Using r2SCAN+D3(BJ) in GPAW 26.7.0, we look for the biaxial strain in the (0001) plane that brings the mean nearest-neighbour distance of SnS2 (CdI2 type) to 2.5681 Å, within 0.0008 Å. We can run calculations at -1.5, -1, -0.5 and 0 % and at no other settings.

A first calculation at -0.5 % yields 2.5625 Å. So far the result is too low, and we know that stretching a crystal usually moves its atoms apart. That points to 0 % as the next setting. It gives 2.5676 Å. That is within the tolerance, and the search is complete.